The shear strain between [0001] and [1-100] at which Hf2Ti3CN4 (R3m) attains a mean nearest-neighbour distance of 2.167 Å, within 0.001 Å, is sought through calculations with PBE in VASP. The computed data cover only the settings 0, +0.75, +1.5 and +2.25 %.

The search starts at 0 %, with 2.182 Å.

The next run uses +0.75 % and gives 2.175 Å. It lies on the only remaining side, because the first run, at an extreme setting, was too high.

By a straight line through the two latest runs, the target lies at about +1.61 %, so +1.5 % is next, giving 2.168 Å.

This meets the target within the tolerance and concludes the search.